Here we search for the share of Te replaced by Se that gives AgTe3 (Im-3m) a density of 6.77 g/cm³, within 0.02 g/cm³. Each run is a calculation with r2SCAN in GPAW 26.7.0. We can only run the calculations at the following settings: 0, 33.3, 66.7 and 100 %. Values in between are not available.

The calculation at 33.3 % comes first and gives 7.13 g/cm³. Since the value is too high and we do not yet know which way to go, we add a run at 100 %, which gives 6.76 g/cm³. We have hit the target of 6.77 g/cm³ closely enough, so no more runs are needed. In total the search took two runs.